Which of 15 crystals of space group Pmn2_1 has an effective hole mass of 0.403 mₑ, to within 0.080 mₑ? The effective hole mass is calculated with PBEsol in Quantum ESPRESSO, one candidate at a time. Values of minimum direct gap for the candidates come from earlier calculations and are given below.

```
candidate,minimum direct gap (eV)
OsSnSe,0.875
GaInS2,1.646
CuAgSb2S4,1.016
AlGaSe3,0.542
KLaC2O6,3.952
Zn2TeSe,0.791
HgGeSe2,0.492
AlInP2,1.449
InAlSb2,0.446
AlHO2,6.010
Li3AsO4,4.373
TaNbO5,2.750
CuAgSb2Se4,0.735
GaAlN2,2.887
FeSeS,1.050
```

Earlier results suggest a rule for crystals of space group Pmn2_1. Those with a larger minimum direct gap mostly show a larger effective hole mass, and the next candidate is picked accordingly.

The first candidate is GaAlN2, with an effective hole mass of 0.617 mₑ. Above the target, so the search moves to a smaller minimum direct gap. TaNbO5, with 2.750 eV, gives 2.234 mₑ. The result for TaNbO5 moved away from the target, against the rule of thumb. So minimum direct gap is not all that counts. The search continues. Since the value is too high, InAlSb2 is chosen for its smaller minimum direct gap of 0.446 eV. Its result is 0.092 mₑ. Linear estimate from the last two results: a minimum direct gap of about 0.781 eV. The closest remaining candidate is Zn2TeSe, at 0.791 eV. It gives 0.209 mₑ. On a linear estimate the target needs a minimum direct gap of about 1.363 eV. Among the remaining candidates, AlInP2 is closest at 1.449 eV. Its result is 0.300 mₑ. Joining the last two points with a straight line gives a minimum direct gap near 2.194 eV. GaInS2, with 1.646 eV, is nearest among the rest and gives 0.437 mₑ. That result meets the target of 0.403 mₑ, and the search stops after six runs.